At which share of Bi replaced by Sb does the volume per atom of VAlBi (P3_112) reach 18.3 Å³, within 0.1 Å³? We answer this with calculations using PET-OMat-S in UPET 0.3.1. For this question, the runs are limited to 0, 33.3, 66.7 and 100 %. Other settings cannot be computed here.

The first run, at 33.3 %, gives 18.1 Å³. We are below the target, and one run is not enough to know the direction. So the next run is at 100 %, and it gives 17.0 Å³. That moved the value away from the target. So we turn around and try 0 %, which gives 18.7 Å³. Neither 0 % nor 33.3 % gets within the tolerance, even though the target of 18.3 Å³ lies between their results and no setting lies between them. We take 33.3 % as the closest, with 18.1 Å³. For a rough idea, a straight line between the two results meets the target at about 22 %.